### The lattice parameter c of Na4AgBr2Cl3 (Immm) as a function of share of Na replaced by Li

Calculations with PBEsol in VASP serve to find the share of Na replaced by Li that brings the lattice parameter c of Na4AgBr2Cl3 (Immm) to 19.367 Å, to within 0.070 Å. Calculations are available only at 0, 25, 50, 75 and 100 %, so the answer must be chosen from these settings.

Starting at 25 % gives 19.701 Å.

This is too high, and one run does not show which way to go, so a second run follows at 50 %. It gives 19.383 Å. The target of 19.367 Å is thereby reached within the tolerance, after two runs in total.